# Finding a suitable minimum direct gap among crystals of two elements

This example searches 13 crystals of two elements for a minimum direct gap of 5.70 eV, within 0.20 eV. Using Quantum ESPRESSO with RPBE, we calculate the candidates one by one. The crystal structures were relaxed beforehand with PBE, a different method from the one used for these values.

The mean atomic mass is already known for every candidate and is listed in the table below.

| candidate | structure | mean atomic mass (u) |
|---|---|---|
| MgTe | wurtzite | 75.95 |
| WO3 | P-42_1m | 57.96 |
| Rh2O3 | R-3c | 50.76 |
| CdS | zinc blende | 72.23 |
| ZrO2 | Pca2_1 | 41.07 |
| SiO2 | I-4 | 20.03 |
| WSe3 | P-42_1m | 105.19 |
| CdS | wurtzite | 72.23 |
| SiO2 | P3_221 | 20.03 |
| HfO2 | Pca2_1 | 70.16 |
| SiO2 | P3_121 | 20.03 |
| SrTe | rock salt | 107.61 |
| SiO2 | I4_1/amd | 20.03 |

Earlier results for crystals of two elements show that those with a higher mean atomic mass mostly have a smaller minimum direct gap, and this guides the choice of candidates. Our first choice is CdS (zinc blende), and its minimum direct gap turns out to be 1.21 eV. That is too low, so the next candidate should have a lower mean atomic mass: SiO2 (I-4), at 20.03 u. It gives 5.77 eV. This matches the target within the tolerance, so this crystal is the one we were looking for.